The question for SiGe (zinc blende) is at which biaxial strain in the (110) plane its strain normal to the plane reaches −0.365 %, within 0.080 %. We answer it with WC calculations in GPAW. We can run the calculation at -1.6, -0.8, +0.8 and +1.6 %, but not at settings between these values.

Our first calculation was done at −1.6 %. It gives 0.864 %. Our current value was too high. Physics helps here: a crystal that is stretched in a plane usually gets thinner across it. That fixes the side of the next setting, +0.8 %, and the run there gave −0.377 %. The value is within the tolerance, and we stopped the search at this point, after two runs in total.